Finding a crystal with a target formation energy among crystals of space group Cm

In this example we have 10 crystals of space group Cm and want to find one whose formation energy is 0.3822 eV/atom, within 0.0800 eV/atom. The formation energy is calculated for one candidate at a time, using AM05 in SIESTA. For each candidate we also know the mean nearest-neighbour distance from previous calculations. These values are collected in the following table.

| candidate | mean nearest-neighbour distance (Å) |
|---|---|
| HfNb2GeO8 | 1.9430 |
| Si7Ge9 | 2.4098 |
| Al6GaAs6N | 2.3084 |
| MgZn2O3 | 1.9790 |
| Si7Pb9 | 2.6548 |
| Pb4IBr7 | 3.0608 |
| AlGa2As3 | 2.4704 |
| YZrHfTi | 2.9952 |
| Si7Sn9 | 2.5796 |
| CuAg2TeS3Cl | 2.3581 |

Earlier results for crystals of space group Cm show that those with a larger mean nearest-neighbour distance mostly have a higher formation energy as well, and we can use this to guide our choice. We begin with MgZn2O3, whose formation energy comes out as -1.8008 eV/atom. This is too low, so we next try a crystal with a larger mean nearest-neighbour distance: Si7Pb9, whose mean nearest-neighbour distance is 2.6548 Å. It gives 0.4331 eV/atom. That is close enough to 0.3822 eV/atom, which makes this crystal the one we wanted. We needed two runs to find it.